Matching a chosen substitution energy within point defects in crystals that contain lutetium

The search covers 9 point defects in crystals that contain lutetium, looking for a substitution energy of 2.13 eV give or take 0.10 eV. Each candidate is calculated in turn, with PET-OMAD-S in UPET 0.3.1. Earlier calculations give the distance to the site's neighbours of each candidate, as listed below.

| candidate | crystal structure | defect | mean distance to neighbours (Å) |
|---|---|---|---|
| LuCu5 | F-43m | Pt-doped, cell of 24 atoms | 2.53 |
| LuInAu2 | Heusler | Pb-doped, cell of 32 atoms | 3.05 |
| LuH2 | fluorite | Y-doped, cell of 24 atoms | 2.20 |
| Lu8Te | P-62m | W-doped, cell of 27 atoms | 3.35 |
| Lu2Zn17 | R-3m | Al-doped, cell of 38 atoms | 2.60 |
| LuNiBi | I-4m2 | Pb-doped, −1% biaxial strain in the (001) plane, cell of 24 atoms | 2.73 |
| LuOs3B2 | P6/mmm | Pt-doped, cell of 36 atoms | 2.21 |
| LuSe | rock salt | Y-doped, cell of 32 atoms | 2.83 |
| NaLuS2 | R-3m | Cd-doped, cell of 28 atoms | 2.75 |

For point defects in crystals that contain lutetium, earlier results link a larger distance to the site's neighbours with a higher substitution energy in most cases. That trend steers the choice of candidate.

The search starts with Pt-doped LuCu5, whose substitution energy comes out at -1.20 eV. Too low. The next candidate should have a larger distance to the site's neighbours, so Pb-doped LuInAu2 (3.05 Å) is tried. It gives 0.52 eV. The result falls short. Choosing a larger distance to the site's neighbours leads to W-doped Lu8Te (3.35 Å), which gives 2.17 eV. This is the crystal that was looked for, so the search ends here.